# Finding the share of Al replaced by In that gives Al3BSb2As2 (Amm2) a chosen density

At which share of Al replaced by In does the density of Al3BSb2As2 (Amm2) come to 4.4 g/cm³, within 0.1 g/cm³? We determine this with PET-OMAD-S in UPET. Only the settings 0, 33.3, 66.7 and 100 % are open to calculation.

Our first run uses 66.7 % and returns 5.4 g/cm³.

The result exceeds the target, but one run alone does not indicate the direction. A second run at 0 % gives 4.4 g/cm³.

With this value inside the tolerance, no further run is needed.